### Effect of thickness of a film with (10-10) faces on the minimum direct gap of AlN (wurtzite)

Goal: find the thickness of a film with (10-10) faces at which AlN (wurtzite) has a minimum direct gap of 2.645 eV, within 0.010 eV. We use RPBE calculations in VASP. The structures used here come from an earlier relaxation with PBEsol. Values are available at 8.1, 10.8, 13.5 and 16.2 Å. Other settings have no entries.

We start at 13.5 Å. This gives 2.840 eV.

The result is above the target. A second run at 8.1 Å shows the direction. It gives 2.650 eV. This is close enough to 2.645 eV. The search is complete.